Among 9 crystals of space group Imm2, one with a minimum direct gap within 0.060 eV of 0.258 eV is sought. Calculations with PBE+D3(BJ) in Quantum ESPRESSO are run for one candidate at a time.

Earlier calculations give the mean nearest-neighbour distance for every candidate, as listed here.

```
candidate  mean nearest-neighbour distance (Å)
AlB7P8                                  1.8803
In2Se3                                  2.5783
AgNO2                                   1.4985
LiS2ClO2                                1.7570
GaB3P2N2                                1.7041
LiSe2ClO2                               1.8366
AlB3P2N2                                1.7023
InB3P2N2                                1.7140
Ga4PN3                                  1.9708
```

Earlier results for crystals of space group Imm2 show that those with a larger mean nearest-neighbour distance mostly have a smaller minimum direct gap. This guides the choice of candidates.

1. The search begins with InB3P2N2, which gives 0.680 eV.
2. With the result too high, AlB7P8 follows, having a larger mean nearest-neighbour distance of 1.8803 Å. It gives 0.759 eV.
3. This does not fit the rule of thumb: the result for AlB7P8 is further from the target, showing that mean nearest-neighbour distance alone does not settle it. The search continues. Since the value is above the target, a candidate with a larger mean nearest-neighbour distance is chosen: Ga4PN3, at 1.9708 Å. Its result is 0.303 eV.

This is the crystal that was looked for, so the search ends here.